Calculations with HSEsol in VASP, done one candidate at a time, were used to find which of 11 crystals that contain germanium has a band gap of 4.718 eV, within 0.200 eV. All calculations use structures relaxed previously with PBEsol. For guidance, the known mean atomic mass of every candidate is listed below.

```
candidate,structure,mean atomic mass (u)
Li4Ti2SiGeO10,P-4m2,21
CuAgGeS3,Cm,57
Mg2ZrGeO6,Pmm2,31
GeSnTe4,I-4,117
GeSb2Te4,I-4m2,118
Si3GeO8,Cmmm,24
Sr3GeO,Pm-3m,70
Si3Ge3N8,Pm,30
Ge4Se3S,P4/mmm,70
Y2SiGeO7,Cm,36
Si5GeSn2,Cmm2,56
```

Earlier results for crystals that contain germanium show that those with a higher mean atomic mass mostly have a smaller band gap. That guides the choice here.

The calculated band gap of Ge4Se3S, the first candidate, is 0.000 eV. That is below target. Next is Li4Ti2SiGeO10, with a lower mean atomic mass of 21 u. Result: 5.320 eV. Too high, so next a crystal with a higher mean atomic mass: Si3Ge3N8 (30 u), which gives 4.818 eV. This crystal meets the target within the tolerance. Total: three runs.